Which share of Ga replaced by Al brings GaP (zinc blende) to the desired Grüneisen parameter

The task was to determine the share of Ga replaced by Al that brings the Grüneisen parameter of GaP (zinc blende) to 0.526 within 0.010. I used PET-OMAD-S in UPET for this. Runs are possible only at the following settings: 0, 25, 50, 75 and 100 %.

The first run, at 25 %, gave 0.580. This value is too high. As one run does not show which way to go, I tried 75 % next, which gave 0.472. On a straight line through the two latest runs, the target falls at about 50 %. The run at 50 %, the closest available, gave 0.529. As this is within the tolerance, no further runs were needed. The search took three runs in total.

All runs referred to so far appear in the table below, in the sequence in which they were performed.

| share replaced (%) | Grüneisen parameter at 300 K |
|---|---|
| 25 | 0.580 |
| 75 | 0.472 |
| 50 | 0.529 |